The task: find the strain along [111] under uniaxial stress that gives Ge (diamond) a volume per atom of 24.01 Å³, within 0.02 Å³. We calculate with PBE in CP2K. Only a fixed set of settings is available: -1.6, -0.8, 0, +0.8 and +1.6 %.

The search starts at 0 %, with a result of 24.19 Å³. Our current result is too high. Because stretching a crystal usually gives it more volume, we choose -0.8 % next. That run gives 24.06 Å³. The last step goes the right way but not far enough. We move on to -1.6 %. It gives 23.94 Å³. Two neighbouring settings, -1.6 % and -0.8 %, enclose the target of 24.01 Å³. Still, both results miss the tolerance, and no setting lies between them. We take -0.8 % as the closest, at 24.06 Å³. The straight-line estimate for the target is about -1.13 %.